Calculations with EAM in LAMMPS locate the strain along [001] under uniaxial stress that brings the transverse strain of Au3Pd (I4/mmm) to 0.74 %, within 0.07 %. Values exist only at -1.5, -0.75, +0.75 and +1.5 %, with no intermediate settings.

Run one, at +1.5 %, gives -0.65 %.

The result is too low, and because a crystal that is stretched in one direction usually shrinks across it, the correction points toward -0.75 %. The run there gives 0.34 %.

A straight line through the last two runs reaches the target at about -1.66 %, and the nearest available setting, -1.5 %, gives 0.69 %.

This is within the tolerance of the target, and the search ends.